This search looked for a crystal among 9 point defects in crystals that contain phosphorus with a maximum gap near the Fermi level of 0.874 eV, within 0.030 eV. The maximum gap near the Fermi level was computed one candidate at a time, with PBEsol in VASP. Before the search, the distance to the site's neighbours of each candidate was collected from earlier calculations:

| candidate | crystal structure | defect | mean distance to neighbours (Å) |
|---|---|---|---|
| CdGeP2 | I-42d | B-doped, cell of 32 atoms | 2.01 |
| GaInP2 | R3m | Pb-doped, cell of 28 atoms | 2.64 |
| CsSbP2O8 | P-3 | 12.5% N | 1.59 |
| InP | zinc blende | Se-doped, cell of 32 atoms | 2.58 |
| Al2Ga6As7P | P3m1 | Sn-doped, cell of 48 atoms | 2.64 |
| Al4Ga3As5P2 | Cm | 12.5% Sn | 2.64 |
| AlGa2As2P | P3m1 | 12.5% Si | 2.40 |
| AlGa2InP4 | P-42m | Si-doped, cell of 32 atoms | 2.29 |
| B6P5N | Cm | 6.67% S | 1.98 |

Among point defects in crystals that contain phosphorus, a larger distance to the site's neighbours had mostly come with a smaller maximum gap near the Fermi level in earlier results, so this trend was followed when picking candidates. The first calculation was for B-doped CdGeP2, and the result was 0.999 eV. This was too high, so a crystal with a larger distance to the site's neighbours was chosen next: Si-doped AlGa2InP4, whose distance to the site's neighbours was 2.29 Å. It gave 1.250 eV. With Si-doped AlGa2InP4, the value moved away from the target instead of toward it. This showed that the distance to the site's neighbours alone did not decide the result, and the search was continued. To bring the value down, a candidate with a larger distance to the site's neighbours was needed. The choice was AlGa2As2P with 12.5% Si, at 2.40 Å, and its result was 0.874 eV. This identified the crystal that had been sought, so no more candidates were checked.